Which of 13 crystals of space group R3 has a formation energy of -1.480 eV/atom, give or take 0.080 eV/atom? To answer this, we calculate the formation energy of one candidate after another, using PBE+D3(BJ) in CP2K 2026.2.

The following table shows the volume per atom for each candidate, as obtained in earlier calculations.

\begin{tabular}{lr}
\hline
candidate & volume per atom (Å³) \\
\hline
AlGaIn2S6 & 19.805 \\
Al2GaInO6 & 9.870 \\
AlGa2InSe6 & 22.379 \\
Li3SI & 20.095 \\
Sn3SeS5 & 23.062 \\
AlGa2InS6 & 18.787 \\
AlGaIn2Se6 & 23.417 \\
MgZnSn2O6 & 11.758 \\
MgZnCd2Sn4O12 & 12.574 \\
AlGa2InO6 & 10.309 \\
LuAl2GaO6 & 10.085 \\
Ag3SI & 22.793 \\
CdGeCl6 & 25.196 \\
\hline
\end{tabular}

Among crystals of space group R3, earlier results show that the formation energy is mostly higher when the volume per atom is larger, which gives us a sensible order in which to test the candidates.

The calculation for AlGaIn2S6, our first candidate, yields -0.832 eV/atom.

The result lies above the target. Following the rule of thumb, we pick a crystal whose volume per atom is smaller, namely MgZnCd2Sn4O12 (12.574 Å³), and obtain -1.527 eV/atom.

That makes this crystal the one sought, and no further candidates need to be checked.